**Searching crystals that contain rubidium for a given band gap**

The question is which of 15 crystals that contain rubidium has a band gap of 2.98 eV, within 0.20 eV. I calculated the band gap one candidate at a time with MS2 in VASP 6.6.1. The crystal structures come from a prior r2SCAN relaxation. These are the candidates and their mean atomic mass, which I already had.

```
candidate           mean atomic mass (u)
Rb2KAsF6 (Fm-3m)                   39.89
RbTlCl3 (Fm-3m)                    79.24
RbCl (rock salt)                   60.46
RbSn2As3O12 (R-3)                  41.09
Rb2TeBrF6 (Fm-3m)                  49.24
Cs2RbBiH6 (Fm-3m)                  56.63
Rb5Cd2As3 (I4/mmm)                 87.69
RbSn2N3O12 (R-3)                   30.94
Rb2TeI6 (Fm-3m)                   117.77
RbSn2P3O12 (R-3)                   33.77
Cs2RbBiF6 (Fm-3m)                  67.43
RbCo2As2 (I4/mmm)                  70.64
CsRbTl2Cl6 (F-43m)                 83.98
RbSn2Sb3O12 (R-3)                  48.90
RbNaBeF4 (P6_3)                    27.64
```

Earlier results for crystals that contain rubidium suggest that the band gap is mostly smaller when the mean atomic mass is higher. That guided my choice.

First I calculated RbSn2P3O12 and got 4.28 eV. This is too high, so a crystal with a higher mean atomic mass is next: RbSn2Sb3O12, with 48.90 u. It gives 2.16 eV. The straight line through the last two points hits the target around a mean atomic mass of 43.05 u. RbSn2As3O12 is closest among the rest, with 41.09 u, and gives 3.10 eV. This is the one, and the search ends here.